The task: find the pressure at which HfO2 (fluorite) has a band gap of 5.607 eV, within 0.010 eV. We use G0W0@LDA in ABINIT 10.8.3 for each run. The crystal structures were relaxed beforehand with a different method, PBE. Keep the available settings in mind. They are 0, 4, 8 and 12 GPa, and nothing in between.

Our first setting is 0 GPa. It gives 5.531 eV.

The first run sat at one end of the settings, and the value was too low. There is nowhere to go but the other way. So the next run uses 4 GPa, which gives 5.585 eV.

That step went the right way, but not far enough. The next run is at 12 GPa, further on. It gives 5.684 eV.

The target lies between the results at 4 GPa and 12 GPa. So the next run is at 8 GPa, between the two. It gives 5.637 eV.

The settings 4 GPa and 8 GPa are neighbours, and the target of 5.607 eV lies between their results. Neither result is within the tolerance, though. The closest is 4 GPa, with 5.585 eV. A straight line between the two results reaches the target at about 5.7 GPa.